### Screening crystals of space group P1 that contain phosphorus for a target effective hole mass

The search covers 11 crystals of space group P1 that contain phosphorus for an effective hole mass of 0.256 mₑ, within 0.007 mₑ. Each candidate is run separately with r2SCAN in the unnamed code.

From earlier calculations, the candidates have the following band gaps:

```
candidate      band gap (eV)
AlGa3InBP6              1.49
Al5Ga2InAs2P6           1.82
Al2In4SbAs3P2           0.77
AlGa4Sb3AsP             0.83
Al2Ga4As3P3             1.73
Al2GaIn3P6              1.87
ZnCdSn2As2P2            0.53
AlIn5SbAs3P2            0.56
Al4Ga2SbAs3P2           1.52
Al3Ga3As4P2             1.78
Al5InSbAs3P2            1.69
```

The choice is guided by earlier results for crystals of space group P1 that contain phosphorus: a larger band gap has mostly come with a larger effective hole mass.

Starting with ZnCdSn2As2P2, the calculated effective hole mass is 0.149 mₑ.

Since the result falls short of the target, the next candidate is chosen with a larger band gap. This is Al4Ga2SbAs3P2, with a band gap of 1.52 eV, and its calculation yields 0.253 mₑ.

That matches the target of 0.256 mₑ, so this is the crystal sought, found after two runs.